This search looks for the shear strain between [100] and [001] at which the mean nearest-neighbour distance of TiTaMo (Imma) hits 2.713 Å to within 0.001 Å, using PET-OMat-S as implemented in UPET. Only 0, +1.8, +3.6 and +5.4 % are available as settings for a run.

Our first setting is 0 %. It gives 2.743 Å.

With the first run at an end of the range and its value too high, there is just one side left to search. Next in line is +3.6 %, giving 2.725 Å.

The linear estimate from the two latest results is about +6.0 %. At +5.4 %, the nearest available setting, the result is 2.713 Å.

This is within the tolerance, and the search is complete after three runs.